**Tuning the transverse strain of Sb2Se3 (Pnma) by strain along [001] under uniaxial stress**

To establish the strain along [001] under uniaxial stress at which the transverse strain of Sb2Se3 (Pnma) equaled 0.7 % to within 0.1 %, a series of HSE06+D3 calculations was run in VASP. Only the settings -2, -1, +1 and +2 % were available for the calculations.

The search began at +1 %, which gave -0.3 %.

The result was too low, so the next setting was taken on the side indicated by the relation that a crystal that is stretched in one direction usually shrinks across it. -1 % was then calculated, giving 0.3 %.

A linear estimate from the last two runs placed the target near -2.3 %. The run at -2 %, the closest available setting, yielded 0.7 %.

With this value within the tolerance, the search ended.